**Target volume per atom for ZrSnPb2O6 (I4mm): search over biaxial strain in the (001) plane**

For ZrSnPb2O6 (I4mm), the biaxial strain in the (001) plane giving a volume per atom of 14.688 Å³ within 0.020 Å³ is located by calculations with PBE in VASP 6.6.1. Runs can be performed at -0.5, 0, +0.5 and +1 %, and at no other setting.

A first calculation at 0 % gives 14.567 Å³. It is known that stretching a crystal usually gives it more volume. As the value was too low, the search moved to +1 %, and the result was 14.743 Å³. From a straight line through the two latest runs, the target lies at about +0.69 %. The nearest setting available is +0.5 %. It gives 14.652 Å³. The target of 14.688 Å³ falls between the results for +0.5 % and +1 %, which are neighbouring settings. Both results miss it by more than the tolerance. The nearest is +0.5 %, which gives 14.652 Å³. On a straight line between the two, the target corresponds to roughly +0.70 %.